# Tuning the volume per atom of LiCoO2 (R-3m) through the pressure

This section searches for the pressure at which LiCoO2 (R-3m) has a volume per atom of 7.816 Å³, within 0.030 Å³. The runs use PBE in GPAW 26.7.0. Results are available for 0, 5, 10 and 15 GPa, and nowhere in between.

Starting at 0 GPa gives a value of 8.309 Å³. It is known that pressure lowers the volume per atom. With the current value too high, the next setting is 5 GPa, and it gives 8.046 Å³. A straight line through the last two runs reaches the target at about 9.4 GPa. The nearest available setting is 10 GPa, which gives 7.823 Å³. Since this lies within the tolerance of the target, no further runs are needed.